Target: a strain normal to the plane of 0.48 % for Si4GeC (P3m1), within 0.10 %, set by biaxial strain in the (0001) plane. Runs use PBEsol in GPAW 26.7.0. Settings other than -2, -1, +1 and +2 % are not available.

First run: +2 %, with −0.90 %.

The value so far is too low. Since a crystal that is stretched in a plane usually gets thinner across it, the next setting is +1 %, which gives −0.47 %.

A linear estimate from the last two runs puts the target near −1.2 %. The closest setting available is −1 %, which gives 0.48 %.

The target 0.48 % is met within the tolerance, which ends the search after three runs.